ScN (rock salt): finding the share of Sc replaced by Y that gives the wanted Young's modulus

For ScN (rock salt), which share of Sc replaced by Y gives a Young's modulus of 315.8 GPa? A result within 6.0 GPa counts. We find out with PET-MAD-S 1.6 in UPET 0.3.1. The calculations can be done at 0, 25, 50, 75 and 100 %. No other settings are available.

The first try is at 0 %, and it gives 400.2 GPa.
Since the first setting was at the end of the list and gave a value that is too high, the remaining settings all lie on one side. We take 50 %. The result is 317.9 GPa.
Target met: 50 % gives 317.9 GPa. In total we made two runs.